### Dependence of the mean nearest-neighbour distance of Mo (bcc) on pressure

A target mean nearest-neighbour distance of 2.729 Å for Mo (bcc), within 0.001 Å, is approached by varying the pressure, with each run computed using PBE in ABINIT 10.8.3. Runs could be performed at 0, 1.5, 3 and 6 GPa only.

The first run, at 0 GPa, gives 2.739 Å. The value obtained so far was too high. Since pressure usually brings the atoms closer together, the search was moved to 1.5 GPa, where 2.734 Å was obtained. A straight line through the last two runs reaches the target at about 3.0 GPa. The nearest available setting, 3 GPa, gives 2.729 Å. The tolerance is therefore satisfied, and the search was completed after three runs.